Ni3IrSi8 (R-3m): strain normal to the plane controlled by biaxial strain in the (0001) plane

The target is a strain normal to the plane of 2.16 % for Ni3IrSi8 (R-3m), to within 0.20 %. The setting varied is biaxial strain in the (0001) plane, and each run uses PET-MAD-S 1.6 in UPET. Of all possible settings, only -2.4, -1.2, +1.2 and +2.4 % are covered by calculations.

Starting at +2.4 % yields -1.87 %. It is known that a crystal that is stretched in a plane usually gets thinner across it. With the current value too low, the next run uses -1.2 % and yields 1.00 %. On a straight line through the previous two results the target falls at about -2.7 %. Running at -2.4 %, the nearest setting, gives 2.16 %. The search is complete after three runs, since the result lies within the tolerance.

All runs are collected in the following table, in the order carried out.

```
strain (%)  normal strain (%)
2.4                     -1.87
-1.2                     1.00
-2.4                     2.16
```